It is to be determined at which share of Re replaced by Os the entropy at 298 K of Re (hcp) reaches 31.65 J/(K·mol of atoms), within 0.30 J/(K·mol of atoms). This is answered by calculations with PET-OMAD-S in UPET 0.3.1. Only the settings 0, 50, 87.5 and 100 % are available for runs.

The search is started at 100 %, where 31.18 J/(K·mol of atoms) is found. The first run was made at the extreme setting of the range, and the value obtained there was too low. Only settings on one side remain, so 87.5 % is run next. It gives 31.81 J/(K·mol of atoms). This is within the tolerance around the target of 31.65 J/(K·mol of atoms), and the search is ended after two runs.